Screening crystals that contain gallium for a given formation energy

Which of 12 crystals that contain gallium has a formation energy of −1.167 eV/atom, within 0.040 eV/atom? The formation energy is calculated for one candidate at a time, with PBEsol in VASP 6.6.1.

The mean nearest-neighbour distance of every candidate is known from earlier calculations. It is listed in the following table.

| candidate | mean nearest-neighbour distance (Å) |
|---|---|
| AlGaAsP3 (P3m1) | 2.37 |
| AlGaS3 (R3c) | 2.37 |
| GaB4P2N3 (R3m) | 1.67 |
| Al2GaSb3As4P2 (Cm) | 2.49 |
| TaNbGa6 (C2/m) | 2.67 |
| YAl2GaN4 (Pm) | 1.93 |
| Ga2In4Sb3AsP2 (P1) | 2.52 |
| Al2GaIn5Sb2P6 (Pm) | 2.50 |
| GaNiO3 (R-3) | 1.92 |
| AlGaSe3 (Cm) | 2.44 |
| Al3GaBi2SbP (Cm) | 2.52 |
| GaIn7Sb2As6 (Pm) | 2.62 |

Earlier results for crystals that contain gallium suggest a rule. A larger mean nearest-neighbour distance mostly comes with a higher formation energy. Candidates were chosen with this in mind.

The first calculation, for AlGaAsP3, gives −0.104 eV/atom.

The result is above the target. So the next candidate has a smaller mean nearest-neighbour distance: GaNiO3, at 1.92 Å. It gives −1.318 eV/atom.

The last two results define a straight line. It reaches the target near a mean nearest-neighbour distance of 1.98 Å. YAl2GaN4, with 1.93 Å, is closest. It yields −1.172 eV/atom.

This crystal is the one sought. The search needed three runs in total.